This search goes through 13 crystals of space group P-4m2 until one reaches a band gap of 0.50 eV within 0.06 eV. Calculations use PBE+D4 in CP2K 2026.2, one candidate at a time.

For each candidate, the volume per atom is already known from previous calculations:

```
candidate  volume per atom (Å³)
Ga2SbAs                  25.862
HgZnTe2                  31.935
MgZnO2                   12.223
GaInSb2                  31.989
In4BiSb3                 36.284
In2SbAs                  31.999
CdZnS2                   22.366
GaAlSb2                  29.108
B2SbP                    14.379
ZnHgS2                   22.619
AlGa2InP4                21.547
In2SbP                   30.298
Ga4BiSb3                 29.817
```

Previous results for crystals of space group P-4m2 show volume per atom and band gap moving in opposite directions in most cases, with a larger volume per atom usually paired with a smaller band gap. This guides the selection.

The first candidate is In4BiSb3, with a band gap of 0.00 eV.

The result is below the target. We move to a smaller volume per atom and try In2SbP (30.298 Å³), which gives 0.00 eV.

Since the value is too low, we choose Ga2SbAs, whose volume per atom is smaller at 25.862 Å³. The result is 0.00 eV.

That is too low, so a crystal with a smaller volume per atom comes next: AlGa2InP4, with a volume per atom of 21.547 Å³. It gives 1.41 eV.

A straight line through the last two results puts the target at a volume per atom of about 24.332 Å³. Of the remaining candidates, ZnHgS2 comes nearest (22.619 Å³) and gives 0.52 eV.

This crystal meets the target of 0.50 eV within tolerance, so the search stops.